At which share of Si replaced by Sn does the formation energy of Si5GeC4 (I-4) come to 0.627 eV/atom, within 0.030 eV/atom? Runs with PBE in GPAW 26.7.0 were made to find out. Runs were possible only at the following settings: 0, 40, 60, 80 and 100 %.

A first run at 0 % gave 0.054 eV/atom.

After the first run at an extreme setting gave a value that was too low, the search was limited to settings on one side. The result for 60 % was 0.484 eV/atom.

A straight line through the last two runs reached the target at about 80 %. The nearest setting available, 80 %, gave 0.606 eV/atom.

The result fell within the tolerance, and no further runs were needed.